### The density of CoRuSi2 (P4/mmm) as a function of pressure

I sought the pressure at which the density of CoRuSi2 (P4/mmm) comes to 7.71 g/cm³ with a tolerance of 0.02 g/cm³, running PW91 calculations in SIESTA at several settings. Calculations are available only at the following settings: 0, 3, 6, 9 and 12 GPa.

I started the search at 0 GPa, where the value comes out as 7.55 g/cm³.
The search has so far produced a value that is too low. As pressure raises the density, the setting to try next is 3 GPa. Its result is 7.65 g/cm³.
A linear estimate from the last two results places the target near 4.8 GPa. I therefore ran at 6 GPa, the closest setting available, which gives 7.75 g/cm³.
I have to conclude that none of the available settings is within the tolerance. The results for the neighbours 3 GPa and 6 GPa bracket the target of 7.71 g/cm³. Of these, 6 GPa comes closest, giving 7.75 g/cm³. A straight line through the two results would meet the target at roughly 4.8 GPa.